We determine the pressure at which the change in volume per atom of HgTe (zinc blende) reaches -5.4 % to within 0.3 %, using PET-OMat-S calculations performed with UPET. Calculations could be carried out only at 1, 2, 3 and 4 GPa.

A first calculation is made at 3 GPa, giving -7.4 %. The first value is below the target, and a single point cannot show the trend. A run at 1 GPa therefore follows, giving -3.0 %. A linear estimate from the last two runs gives about 2.1 GPa. The nearest setting that can be used is 2 GPa, yielding -5.5 %. This value lies within the tolerance, and the search therefore ends after three runs.

The table below lists each of the runs discussed, in the order of execution.

\begin{tabular}{lr}
\hline
pressure (GPa) & change in volume (\%) \\
\hline
3 & -7.4 \\
1 & -3.0 \\
2 & -5.5 \\
\hline
\end{tabular}